The volume per atom of Ta2NbN3 (Cm) is to be brought to 10.361 Å³, within 0.020 Å³, by adjusting the biaxial strain in the (001) plane. Each run is an LDA calculation in SIESTA 5.4.2. The available runs are limited to the settings -2.4, -1.6, -0.8 and 0 %.

The initial run is made at 0 % and gives 10.468 Å³. The search has so far produced a value that is too high. Because stretching a crystal usually gives it more volume, it proceeds to −1.6 %, where the result is 10.233 Å³.

From the last two runs, a linear estimate puts the target at about −0.73 %. At −0.8 %, the nearest setting to this, the result is 10.349 Å³. That result lies within the tolerance, and the search is complete.